# Exercise: tuning the volume per atom of SiO2 (P3_121) through the biaxial strain in the (0001) plane

We want the biaxial strain in the (0001) plane at which SiO2 (P3_121) has a volume per atom of 12.748 Å³. A deviation of up to 0.040 Å³ is acceptable. The calculations use LDA in the unnamed code. Only the settings 0, +1.2, +2.4 and +3.6 % are available for the calculations.

The first run is at +3.6 %. It gives 13.047 Å³. The value so far is too high. We know that stretching a crystal usually gives it more volume. This tells us which side to search. The next setting is +1.2 %, and it gives 12.488 Å³. From the last two points, a straight line predicts the target at roughly +2.3 %. We choose +2.4 %, which is closest. The result is 12.763 Å³. The result agrees with the target 12.748 Å³ within the tolerance. We stop after three runs.